The question was which of 11 crystals of space group R3m had a density of 5.88 g/cm³, within 0.20 g/cm³. I calculated the density for one candidate at a time with vdW-DF-cx in SIESTA. The mean atomic mass of each candidate was already known and is listed below.

```
candidate  mean atomic mass (u)
TaS2                      81.69
Mg2AsBr                   50.86
KScH2F2                   20.68
SrCaNF                    40.18
SiC                       20.05
BN                        12.41
Sc2SnTe4                 102.72
ScInN2                    46.95
WS2                       82.65
KNbO3                     36.00
TiPbSb2                  124.65
```

Earlier results for crystals of space group R3m showed that those with a higher mean atomic mass mostly had a higher density, so I used that to guide the choice.

My first pick was Mg2AsBr, with a result of 2.87 g/cm³. That was too low, so I took a crystal with a higher mean atomic mass next: Sc2SnTe4, with a mean atomic mass of 102.72 u. It gave 5.63 g/cm³. Too low, so I moved to a higher mean atomic mass and tried TiPbSb2, whose mean atomic mass is 124.65 u. The result was 5.78 g/cm³. The result was within the tolerance, so the search among the crystals ended here after three runs.